We want the volume per atom of TiSiC2 (P6_3mc) to come to 11.70 Å³, give or take 0.01 Å³, by changing the strain along [11-20] under uniaxial stress. Each run is a calculation with PBEsol in GPAW. Only the following settings are available for runs: -1.5, -0.75, 0, +0.75 and +1.5 %.

We begin at 0 % and obtain 11.62 Å³. At this stage the value is too low. Physics helps with the next step: stretching a crystal usually gives it more volume. We therefore choose +1.5 %, which gives 11.70 Å³. This result is close enough to the target of 11.70 Å³, and we stop here after two runs.